Choice of strain along [111] under uniaxial stress for a target mean nearest-neighbour distance in SrTiO3 (cubic perovskite)

We look for the strain along [111] under uniaxial stress at which SrTiO3 (cubic perovskite) has a mean nearest-neighbour distance of 2.0917 Å, within 0.0009 Å. The runs use PBEsol in ABINIT. The calculations are restricted to the settings -2.4, -1.2, 0, +1.2 and +2.4 %.

Starting at 0 % gives 2.1052 Å. With the value too high, the next setting is chosen on the side indicated by physics: stretching a crystal usually moves its atoms apart. This gives -2.4 %, with the result 2.0916 Å. This meets the target 2.0917 Å within the tolerance. The search ends, having taken two runs. Interpolation between the runs gives about -2.38 % for exactly 2.0917 Å.